Which of 8 films that contain silicon has a work function of 5.0 eV, within 0.1 eV? We calculate the work function one candidate at a time with PBEsol in the unnamed plane-wave code.

The following table gives the mean nearest-neighbour distance of the candidates, taken from earlier calculations.

| candidate | crystal structure | film | mean nearest-neighbour distance (Å) |
|---|---|---|---|
| Al2Ni9Si16(311) | – | 15 Å, Al at the surface | 2.2855 |
| Ti5Al12Co5Si8(010) | – | 10 Å, Si at the surface | 2.4608 |
| WMoSi2Ge2(010) | Amm2 | 6.9 Å | 2.5438 |
| AlPt5Si4(110) | – | 8 Å, Al at the surface | 2.3607 |
| NiSi2(311) | fluorite | 19.5 Å | 2.2997 |
| PtSi(110) | Pnma | 4.5 Å | 2.3417 |
| TiSi(110) | Pnma | 6.3 Å | 2.4206 |
| BaPtSi3(100) | I4mm | 11.0 Å | 2.5983 |

For films that contain silicon, earlier results link a larger mean nearest-neighbour distance to a smaller work function in most cases, and we pick candidates accordingly.

We begin with Ti5Al12Co5Si8(010) and obtain a work function of 4.5 eV.

Since the value is too low, we try PtSi(110), which has a smaller mean nearest-neighbour distance (2.3417 Å). It gives 5.1 eV.

The search therefore ends with this crystal as the one we are looking for.